### Search over biaxial strain in the (010) plane for a wanted density of Co3Rh (Cmmm)

Calculations with MACE-MPA-0 in MACE 0.3.16 were used to find the biaxial strain in the (010) plane at which Co3Rh (Cmmm) has a density of 9.705 g/cm³, within 0.020 g/cm³. Only -0.8, 0, +0.8 and +1.6 % are available as settings for these runs.

A value of 9.671 g/cm³ was obtained from the first run, at 0 %.

The run so far gave a value that is too low, and stretching a crystal usually lowers its density. This points towards -0.8 %, which was run next and gave 9.752 g/cm³.

No setting was found that meets the tolerance. The target of 9.705 g/cm³ lies between the results for the neighbouring settings -0.8 % and 0 %, but neither is close enough. The closest is 0 %, with 9.671 g/cm³. A straight line between the two results reaches the target at about -0.34 %.